Among 12 crystals of space group Cm, we looked for one with a transverse speed of sound of 3.9 km/s, allowing 0.1 km/s, and evaluated the candidates one by one with PET-OMat-S+D3(BJ) in UPET.

The mean atomic mass, already known for every candidate, is listed below.

```
candidate       mean atomic mass (u)
TaNb2Bi3                       165.6
TaNb2P3                         76.6
Mg5PbTe2Se4                     75.0
Al5Ga3Sb8                       82.4
ZnBeCdHgS4                      64.5
AlGa2P2N                        40.4
Ga2In4As3P3                     76.4
AlGaIn3AsP4                     64.0
Al5Ga3Sb2As6                    64.8
InBi2SbTe4Se2                  132.3
Mg2ZnAl3Sb3Te3                  78.6
CsKSe3                          81.8
```

For crystals of space group Cm, earlier results show a lower transverse speed of sound mostly where the mean atomic mass is higher, so this trend guides the search. Starting with CsKSe3, we obtain 1.4 km/s. As this falls short of the target, we moved to AlGa2P2N, a crystal with a lower mean atomic mass (40.4 u), which gives 3.9 km/s. With this the target of 3.9 km/s is met within the tolerance, and this crystal is the answer.